**Tuning the mean nearest-neighbour distance of Ba2SrSn3O9 (P4/mmm) by biaxial strain in the (001) plane**

The aim is to find the biaxial strain in the (001) plane that brings the mean nearest-neighbour distance of Ba2SrSn3O9 (P4/mmm) to 2.227 Å within 0.003 Å, using rigid-ion Morse calculations performed in LAMMPS 22 Jul 2025. The available runs are restricted to the settings -3, -1.5, 0, +1.5 and +3 %.

The first run, at 0 %, gives 2.217 Å. It is known that stretching a crystal usually moves its atoms apart. With the present value too low, the appropriate next setting is +3 %, and it gives 2.234 Å. A linear estimate from the last two runs places the target near +1.8 %. The closest setting available, +1.5 %, yields 2.226 Å. This meets the target within the tolerance, and the search is concluded.

For reference, the complete sequence of runs is tabulated below.

```
strain (%)  mean nearest-neighbour distance (Å)
0                                         2.217
3                                         2.234
1.5                                       2.226
```